### A target minimum direct gap among crystals that contain caesium

Here are 12 crystals that contain caesium. We want one whose minimum direct gap comes to 1.66 eV, within 0.20 eV. Candidates are calculated one after another with PBE+D4 in CP2K. The volume per atom of every candidate is known from previous calculations. Here they are.

```
candidate                  volume per atom (Å³)
CsHgF3 (cubic perovskite)                  20.3
CsCdF3 (cubic perovskite)                  18.8
Cs3Sb2Cl9 (P-3m1)                          33.9
CsSrF3 (cubic perovskite)                  22.6
CsAgO (I4/mmm)                             27.6
CsAu (CsCl type)                           40.1
CsNaF2 (R-3m)                              20.2
Cs2CaH2Cl2 (P4/mmm)                        32.4
CsGaS2 (C2/c)                              31.4
Cs2Rb2BrCl3 (P4mm)                         35.2
CsCaF3 (cubic perovskite)                  19.2
CsLaAl2As2 (Pm)                            34.0
```

In earlier results for crystals that contain caesium, those with a larger volume per atom mostly had a smaller minimum direct gap. This rule shapes which candidate comes next. The search opens with CsCdF3. Its minimum direct gap is 4.18 eV. The result is too high. The next pick is CsAgO, with a larger volume per atom of 27.6 Å³. It returns 1.50 eV. That makes this crystal the answer. It took two runs to find it.